### Transverse strain of Ta2W4Mo (R-3m) as a function of strain along [0001] under uniaxial stress

We search for the strain along [0001] under uniaxial stress that brings the transverse strain of Ta2W4Mo (R-3m) to -0.41 % within 0.08 %, using r2SCAN in VASP 6.6.1. We can run calculations only at -2.4, -1.2, +1.2 and +2.4 %.

Starting at +2.4 %, the result is -0.77 %. The current result is too low, and a crystal that is stretched in one direction usually shrinks across it. The search therefore tries -1.2 % next and obtains 0.40 %. A linear estimate from the last two results points to roughly +1.3 %, so the next run goes to +1.2 %, the closest available setting, and returns -0.40 %. This lies within the tolerance around the target of -0.41 %, so the search stops after three runs.

The following table collects all runs from this study in the order they were carried out.

| strain (%) | transverse strain (%) |
|---|---|
| 2.4 | -0.77 |
| -1.2 | 0.40 |
| 1.2 | -0.40 |